## A screen of crystals of space group Amm2 for a given effective hole mass

This record asks which of 8 crystals of space group Amm2 has an effective hole mass of 1.270 mₑ, to within 0.050 mₑ. The effective hole mass is calculated for one candidate at a time with TPSS in VASP. Geometry relaxation was done separately with PBEsol, and the resulting structures were used as they stood.

Values of band gap from earlier calculations are listed for every candidate below.

\begin{tabular}{lr}
\hline
candidate & band gap (eV) \\
\hline
Ba2TiPbO6 & 0.83 \\
ZrHfSn2Pb4O12 & 2.40 \\
Y3BiSe2O4 & 1.85 \\
Zn3CdO4 & 0.41 \\
K5PS4Cl2 & 3.09 \\
K4Ag2BiAs & 1.17 \\
Y3BiSeSO4 & 2.14 \\
Si14GeSn & 0.44 \\
\hline
\end{tabular}

The choice was guided by earlier results for crystals of space group Amm2: where the band gap is larger, the effective hole mass is mostly larger as well. The first candidate is Zn3CdO4, with an effective hole mass of 0.261 mₑ. The value is below the target, so Y3BiSe2O4 is chosen for its larger band gap of 1.85 eV. Its result is 0.672 mₑ. As the result falls short of the target, the next candidate has a larger band gap. Y3BiSeSO4 (2.14 eV) yields 1.259 mₑ. This crystal is therefore the one sought, and the search ends here.